Aim of this series: the biaxial strain in the (0001) plane giving WMoS4 (P-6m2) a volume per atom of 17.02 Å³ within 0.06 Å³, found from runs with PET-OMat-S+D3(BJ) in UPET 0.3.1. Settings available for the runs: -2, -1, 0, +1 and +2 %. Nothing in between could be run.

A first calculation at −1 % gave 17.28 Å³. So far the result was too high. It is known that stretching a crystal usually gives it more volume. On that basis −2 % was chosen next. It gave 17.00 Å³. The search ended here, since the result was inside the tolerance. Total: two runs.